Which strain along [111] under uniaxial stress gives Eu3GaO (Pm-3m) a volume per atom of 24.71 Å³, within 0.02 Å³? To find out, we ran SevenNet-0 calculations in SevenNet 0.13.0 at several settings. Only the settings -1.5, 0, +1.5 and +3 % were available for the runs.

Starting at 0 %, we obtain 24.47 Å³.

Because stretching a crystal usually gives it more volume, a result that is too low tells us which side of the range to try next. We therefore choose +1.5 % and obtain 24.59 Å³.

A straight line through the last two runs reaches the target at about +3.0 %. The nearest available setting is +3 %, which gives 24.72 Å³.

That meets the target: at +3 %, the value is 24.72 Å³.